Which of 10 sheets that contain tungsten has an electron affinity of 3.88 eV, within 0.02 eV? We calculate the electron affinity for one candidate at a time with LDA in GPAW.

Previous calculations provide the band gap of each candidate. The table lists them.

```
candidate	form	band gap (eV)
WMo3Te8	single layer	1.22
WMoSe3S	single layer	1.68
WSe2	turned 180°, Se over W	1.27
NbReW2S8	single layer	1.76
Cu2WS4	single layer	1.61
WMo3Se2S6	single layer	1.79
WO2	single layer	1.41
W3MoTe8	single layer	1.24
WMoSeS3	single layer	1.78
WTeSe	4 layers	0.61
```

For sheets that contain tungsten, earlier results link a larger band gap to a larger electron affinity in most cases. The choice of candidates follows this rule.

For WO2, the first candidate, the calculation gives 5.12 eV. The result exceeds the target. We pick a crystal with a smaller band gap, WTeSe at 0.61 eV, and obtain 3.72 eV. This is too low, so the next candidate has a larger band gap: WMo3Te8, with 1.22 eV. It gives 3.89 eV. The search ends with this crystal, which meets the target after three runs.